Using SIESTA and revPBE, a series of runs was performed on FeCo2Ni (R3m) to locate the share of Co replaced by Pt at which its maximum atomic spin moment equals 2.935 μB within 0.010 μB. Structural relaxation was carried out beforehand with PBE, and the resulting structures were used without further change. Calculations are available only at 0, 25, 50, 75 and 100 %.

Starting at 25 %, the calculation returns 2.797 μB.

The value is too low. To establish which way to move, a further run is made at 0 %, with the result 2.543 μB.

The last two runs, joined by a straight line, point to approximately 39 %. At 50 %, the closest available setting, the value is 2.850 μB.

A straight line through the last two runs reaches the target at about 64 %. The nearest available setting, 75 %, gives 2.933 μB.

The result is within the tolerance, so no further runs are needed. The search required four runs in total.

All of the runs discussed so far are collected in the table below, in chronological order.

```
share replaced (%)  max. spin moment of an atom (μB)
25                                             2.797
0                                              2.543
50                                             2.850
75                                             2.933
```